Target: a volume per atom of 12.16 Å³ for La2ScAlO6 (P4/mmm), within 0.02 Å³. The pressure is varied. Runs use PBE in VASP 6.6.1. Runs are available only at 0, 1.5, 3 and 6 GPa.

Run 1 at 0 GPa gives 12.33 Å³. The value is too high, and pressure lowers the volume per atom. So 3 GPa comes next. It gives 12.12 Å³. The target lies between the results at 0 GPa and 3 GPa. So the next run is at 1.5 GPa, between them. It gives 12.22 Å³. The search ends without a match. 1.5 GPa and 3 GPa are neighbours, and 12.16 Å³ falls between their results. Neither is close enough. Closest: 3 GPa at 12.12 Å³. Linear interpolation puts the target near 2.4 GPa.

For reference, the table repeats all runs in the order they were carried out.

| pressure (GPa) | volume per atom (Å³) |
|---|---|
| 0 | 12.33 |
| 3 | 12.12 |
| 1.5 | 12.22 |